A target shear modulus among crystals of the Cu3Au type

There are 11 crystals of the Cu3Au type to choose from, and the target is a shear modulus of 24.97 GPa, within 6.00 GPa. Each candidate gets its own r2SCAN calculation in the unnamed code.

Each candidate's mean nearest-neighbour distance has been calculated before, and the values are listed below.

```
candidate	mean nearest-neighbour distance (Å)
Ac3La	3.96
NbRh3	2.73
NbPt3	2.81
PdIr3	2.73
LuAl3	2.94
InAg3	2.96
Zn3Au	2.76
TaPt3	2.81
Ti3Ag	2.88
LuMg3	3.25
VPt3	2.76
```

Earlier results for crystals of the Cu3Au type show that those with a larger mean nearest-neighbour distance mostly have a lower shear modulus, which helps guide the choice. Starting with NbPt3, the calculation gives 77.55 GPa. Too high, then. Next is LuMg3, whose mean nearest-neighbour distance of 3.25 Å is larger, and it yields 14.17 GPa. Below the target, then. Next in line is InAg3, chosen for its smaller mean nearest-neighbour distance of 2.96 Å, and it gives 22.68 GPa. This crystal fits, and the search ends here.